The task here is to find the share of Ba replaced by Sr at which BaSnO2 (P2_1/c) has a volume per atom of 18.897 Å³, allowing 0.100 Å³ either way. The calculations use PBEsol in VASP. For this question, I am limited to 0, 25, 50, 75 and 100 %.

At 75 % the calculation gives 17.628 Å³. This falls short of the target. To learn which way the value moves, I need a second run, and at 25 % I get 18.875 Å³. That meets the tolerance, and the search is complete.